At which pressure does the mean nearest-neighbour distance of CaCdCo4O8 (F-43m) reach 1.972 Å, within 0.003 Å? I answer this question with calculations using MACE-MPA-0 in MACE 0.3.16. Calculations are available only at the following settings: 0, 5, 10 and 20 GPa.

At 0 GPa, the starting point, the result is 1.995 Å. It is known that pressure usually brings the atoms closer together. With the current value too high, this points me towards 5 GPa, where the result is 1.972 Å. This meets the target of 1.972 Å within the tolerance, which concludes the search.